So here's the problem: of 14 crystals that contain silicon, which one has a maximum zone-centre phonon frequency without LO shift of 766.47 cm⁻¹, to within 20.00 cm⁻¹? We'll compute the maximum zone-centre phonon frequency without LO shift one candidate at a time, with PET-OMAD-S in UPET 0.3.1. For each candidate the mean atomic mass is already available, as listed below.

```
candidate,structure,mean atomic mass (u)
ZrTiSi2Ge2,F222,56.8
W3Si4,I4/mmm,94.8
HfMo2Si6,C222,59.9
W3MoSi8,P2/m,72.7
SiGe2SnN4,I-4,43.5
HfSiC2,R3m,57.6
Si4SnC5,Imm2,29.1
Si7Ge,Cmm2,33.7
Li2CdSiTe4,I-4,83.1
SiPbAs2,I-42d,96.3
TaWSi2Ge2,Cmmm,94.4
Sc3GaSi,Pm-3m,46.5
Ti2Pt2SiGe,P-4m2,97.8
TiSi,Cmmm,38.0
```

So for crystals that contain silicon, the earlier results suggest a rule: when the mean atomic mass is higher, the maximum zone-centre phonon frequency without LO shift is mostly lower. We use that to pick candidates.

For the first run we take SiPbAs2 and get 392.33 cm⁻¹. Too low. We go to a lower mean atomic mass and take SiGe2SnN4, whose mean atomic mass is 43.5 u. That gives 765.13 cm⁻¹. Since the result is within the tolerance of the target value, this is the crystal we wanted.